Among 9 crystals that contain selenium, which one has a band gap of 2.2 eV to within 0.1 eV? I find out by calculating candidates one by one with LAK, in VASP. Before these calculations I relaxed the crystal structures with a different method, r2SCAN+rVV10. The mean atomic mass of each candidate is already known and is listed below.

| candidate | mean atomic mass (u) |
|---|---|
| HfPdSe4 (P2/m) | 100.1 |
| SnSb2Te2Se2 (R3m) | 110.8 |
| Sn3Sb6Te11Se (Cm) | 122.3 |
| Pd4SnTe5Se5 (P3m1) | 105.1 |
| WMo3Se3S5 (Pm) | 72.4 |
| Pt2Re2Te7Se (P3m1) | 144.6 |
| WMo3Te3Se3S2 (Pm) | 96.3 |
| PtReTe2Se2 (Pm) | 132.4 |
| Se2C (Pa-3) | 56.7 |

I choose candidates with the help of earlier results for crystals that contain selenium: in these, the mean atomic mass and the band gap mostly move in opposite directions, so a higher mean atomic mass points to a smaller band gap.

I start with Pt2Re2Te7Se and obtain 0.0 eV. The result stays under the target, so the next candidate should have a lower mean atomic mass. For WMo3Se3S5, with 72.4 u, I get 1.0 eV. Since the result lies below the target, I choose a candidate with a lower mean atomic mass. It is Se2C (Pa-3) (56.7 u), and the result is 2.6 eV. The search ends without a match. From the results so far and the rule that guided the search, the wanted crystal should have a mean atomic mass between 56.7 u and 72.4 u, but none of the untried candidates falls in that range. The closest result was that of Se2C (Pa-3), at 2.6 eV.